The target was a maximum zone-centre phonon frequency without LO shift of 158.85 cm⁻¹, with a tolerance of 30.00 cm⁻¹, and the candidates were 14 crystals that contain sulfur. Each run used CHGNet 0.3.0 in the chgnet package and covered a single candidate. Earlier calculations had given the mean nearest-neighbour distance for every candidate. These values are collected in the following table.

```
candidate     structure  mean nearest-neighbour distance (Å)
LiNbS2         P6_3/mmc                               2.5160
ZrSO       half-Heusler                               2.5051
Mn3SO6              R-3                               1.8568
TaSO               Cmmm                               2.1863
BaSnSO2          P4/mmm                               2.3941
MnS           NiAs type                               2.5810
TiS2             rutile                               2.4154
NdS           rock salt                               2.8760
Sn3Se2S           P-3m1                               2.9766
Zn4Se3S           Pm-3m                               2.6453
Cr2S3O3            Cmmm                               2.0054
Mg2CrSO8           Amm2                               1.6538
NiS           NiAs type                               2.3722
Cr2S3               R-3                               2.3836
```

Among crystals that contain sulfur, earlier results showed that the maximum zone-centre phonon frequency without LO shift was mostly lower where the mean nearest-neighbour distance was larger. The search followed this trend.

1. The first candidate was Mg2CrSO8, whose maximum zone-centre phonon frequency without LO shift came out as 1033.03 cm⁻¹.
2. Being too high, the result led to the choice of NdS, a crystal with a larger mean nearest-neighbour distance of 2.8760 Å, which yielded 193.72 cm⁻¹.
3. A straight line through the last two results put the target at a mean nearest-neighbour distance of about 2.9268 Å. Of the remaining candidates, Sn3Se2S came nearest, at 2.9766 Å, and gave 139.26 cm⁻¹.

This crystal met the target within the tolerance, and the search ended after three runs.